We search 15 crystals of four elements for one with a formation energy of -0.964 eV/atom, within 0.100 eV/atom, and calculate each candidate in turn with PBEsol in SIESTA. The following table gives the mean nearest-neighbour distance of the candidates, taken from earlier calculations.

```
candidate,mean nearest-neighbour distance (Å)
Zr4Ni4Si3Ge (Pm),2.474
Ba2CuHgO4 (P4/mmm),2.145
In3Au2Pd2Sn (Amm2),2.793
TiAl4CoNi2 (Pmmm),2.503
Ba2LaTaO6 (R-3),2.176
GeBi2Te2Se2 (R-3m),2.927
MgGeSeS (R3m),2.694
Nb4TlO5F (P4/mmm),2.168
TiTaSiGe (Pmm2),2.584
NiRhBiAs (P3m1),2.533
SrCdPb2S6 (I-42m),2.576
ZrSi2GeO8 (P3m1),1.688
CaHfO2F2 (R3m),2.144
Zr2HfSiO8 (I-42m),1.892
RbHSO4 (P2_1/c),1.549
```

Among crystals of four elements, a larger mean nearest-neighbour distance mostly goes with a higher formation energy, according to earlier results. This guides which candidate we try.

For ZrSi2GeO8, the first candidate, we get -2.390 eV/atom.

Since the value is too low, we try CaHfO2F2, which has a larger mean nearest-neighbour distance (2.144 Å). It gives -3.736 eV/atom.

For CaHfO2F2, the value goes the wrong way, which shows that the mean nearest-neighbour distance is not all that counts. Since the value is too low, we try GeBi2Te2Se2, which has a larger mean nearest-neighbour distance (2.927 Å). It gives -0.053 eV/atom.

Fitting a straight line to the last two results gives about 2.733 Å for the mean nearest-neighbour distance. The closest candidate left is MgGeSeS (2.694 Å), which yields -0.823 eV/atom.

From the last two points, a straight line gave about 2.651 Å for the mean nearest-neighbour distance at the target. TiTaSiGe, with 2.584 Å, was nearest among those left and gave -0.401 eV/atom.

TiTaSiGe moves the result away from the target, which shows the limits of the mean nearest-neighbour distance as a guide. We need a lower result, so we take Zr4Ni4Si3Ge, with a smaller mean nearest-neighbour distance of 2.474 Å. The calculation gives -0.962 eV/atom.

So this crystal is the one we look for, found after six runs.